# Matching a target band gap within crystals that contain bismuth

We search among 11 crystals that contain bismuth for a crystal with a band gap of 0.9 eV, within 0.1 eV. We calculate the band gap for one candidate at a time with r2SCAN in VASP 6.6.1. The geometries stem from an earlier relaxation at the PBEsol level.

The table below lists the mean atomic mass, which we know in advance for all candidates.

| candidate | structure | mean atomic mass (u) |
|---|---|---|
| Ca12Bi2Sb3PO3 | Fmm2 | 63.96 |
| YGaRu3Bi | P-6m2 | 111.80 |
| ScFe2BiO6 | P4/mmm | 46.16 |
| GaInBi2 | P3m1 | 150.63 |
| FeBi2 | I4/mcm | 157.93 |
| LiCr4BiO8 | I-4m2 | 39.42 |
| NaBiS2 | R-3m | 74.02 |
| KTi2BiO6 | I-42m | 43.98 |
| TaSn2BiO6 | Amm2 | 72.33 |
| LaCeAu2Bi2Sb2 | Pmm2 | 166.81 |
| Cs3Bi7Se12 | Cm | 127.69 |

The choice of candidates follows a trend seen in earlier results for crystals that contain bismuth. In these, a higher mean atomic mass usually comes with a smaller band gap.

The search begins with LiCr4BiO8, which yields 2.0 eV.

A higher mean atomic mass should lower the result, so we calculate NaBiS2, with 74.02 u, and find 1.9 eV.

This is too high, so we turn to a crystal with a higher mean atomic mass: Cs3Bi7Se12, with a mean atomic mass of 127.69 u, gives 0.9 eV.

We reach the target with Cs3Bi7Se12, at 0.9 eV, after three runs in total.